### Control of minimum direct gap in Si3GeO8 (Cmmm) by biaxial strain in the (001) plane

This section searches for the biaxial strain in the (001) plane that gives Si3GeO8 (Cmmm) a minimum direct gap of 3.835 eV, with a tolerance of 0.010 eV. All runs use LDA, as implemented in GPAW 26.7.0. Structural relaxation was done separately, with PBEsol, before these calculations. The available settings are limited to -0.5, 0, +0.5 and +1 %.

The search begins at +1 %, with a result of 3.692 eV. The first run sat at the limit of the available settings and fell short of the target. The next run, with +0.5 %, gives 3.748 eV. From a linear estimate through the last two points, the target lies at about -0.28 %. The run at the nearest available setting, -0.5 %, gives 3.867 eV. Drawing a straight line through the last two results gives about -0.23 % for the target. We use 0 %, the nearest available setting, and obtain 3.806 eV. The results for -0.5 % and 0 %, two neighbouring settings, lie on either side of 3.835 eV and both miss the tolerance. The best available setting is 0 %, giving 3.806 eV. By linear interpolation, the target corresponds to approximately -0.24 %.